Adjusting strain along [010] under uniaxial stress to reach a target transverse strain in Nb2PtIrMo4 (Pm)

The aim is to find the strain along [010] under uniaxial stress at which the transverse strain of Nb2PtIrMo4 (Pm) reaches 0.41 %, within 0.04 %, using LDA calculations in the unnamed code. For now, the runs are limited to the settings -1.6, -0.8, +0.8 and +1.6 %.

Starting at +0.8 %, the calculation gives -0.20 %. At present the value is too low. Physics tells us that a crystal that is stretched in one direction usually shrinks across it, so -0.8 % comes next. Its result is 0.21 %. Using a straight line through the two latest results gives about -1.58 %, and the run at -1.6 %, the nearest setting, gives 0.42 %. With this result inside the tolerance, no further runs are needed.